Setting the mean nearest-neighbour distance of AlInAsP (P3m1) by means of the biaxial strain in the (0001) plane

At what biaxial strain in the (0001) plane does the mean nearest-neighbour distance of AlInAsP (P3m1) come to 2.4454 Å, within 0.0010 Å? Calculations with PBEsol in VASP provide the answer. Only a fixed set of settings could be run, namely -0.75, 0, +0.75 and +1.5 %.

The starting point was 0 %, where the value came out as 2.4358 Å. It is known that stretching a crystal usually moves its atoms apart. Because the current value was too low, this pointed to +1.5 % as the next setting, and the run there gave 2.4493 Å. From a straight line through the previous two runs, I estimated about +1.07 %. The nearest setting available was +0.75 %, where the value came out as 2.4425 Å. This search found no suitable setting. For the neighbouring settings +0.75 % and +1.5 %, the results lie on either side of 2.4454 Å, each outside the tolerance. I take +0.75 %, at 2.4425 Å, as the closest, and linear interpolation suggests about +1.07 %.